The maximum instantaneous d-shell moment of crystals that contain strontium: a screening study

The search covers 10 crystals that contain strontium, with a target maximum instantaneous d-shell moment of 3.86 μB and a tolerance of 0.09 μB. The maximum instantaneous d-shell moment of one candidate at a time is calculated with PBEsol+DMFT in w2dynamics. The geometries used here had been relaxed with PBEsol. DMFT describes the paramagnet at 600 K.

The table lists the maximum lasting d-shell moment of the candidates, as obtained in earlier calculations.

| candidate | max. lasting moment of a d shell (μB) |
|---|---|
| Ba2SrRuO6 (R-3) | 1.45 |
| SrTiNiAs2 (I-4m2) | 0.07 |
| Sr2FePbO6 (I4/m) | 3.52 |
| SrTaNiAs2 (I-4m2) | 0.08 |
| SrVNiAs2 (I-4m2) | 0.95 |
| SrCrO2 (P4/mmm) | 3.77 |
| SrMoTeO6 (P312) | 0.03 |
| SrTiGaIr (F-43m) | 0.05 |
| SrMnBi2 (I4/mmm) | 4.66 |
| SrMnNiAs2 (I-4m2) | 2.62 |

In earlier results for crystals that contain strontium, the maximum instantaneous d-shell moment is mostly larger when the maximum lasting d-shell moment is larger. This relation is used to select the next candidate. The first candidate is SrTiGaIr, with a calculated maximum instantaneous d-shell moment of 1.67 μB. This is below the target, so the next candidate has a larger maximum lasting d-shell moment: Sr2FePbO6, with a maximum lasting d-shell moment of 3.52 μB. It gives 3.71 μB. From a straight line through the last two results, the target corresponds to a maximum lasting d-shell moment of about 3.78 μB. The nearest candidate left is SrCrO2, with 3.77 μB. It gives 3.85 μB. The result agrees with the target of 3.86 μB within the tolerance. The search ends with this crystal.